The question is at which pressure the lattice parameter c of Al2CdS4 (I-4) reaches 9.96 Å, within 0.02 Å. I answered it with PBEsol calculations in SIESTA. We can only run at 0, 2, 4 and 6 GPa, which means the closest match among those is the best we can report.

The first run, at 0 GPa, gives 10.17 Å.

The value so far is too high. Since pressure usually shortens the lattice parameters, the next setting to try is 2 GPa, which gave 10.04 Å.

From the last two runs, a linear estimate gives about 3.2 GPa. The next run is at 4 GPa, the closest setting available, and it gives 9.95 Å.

This one is inside the tolerance, which ends the search.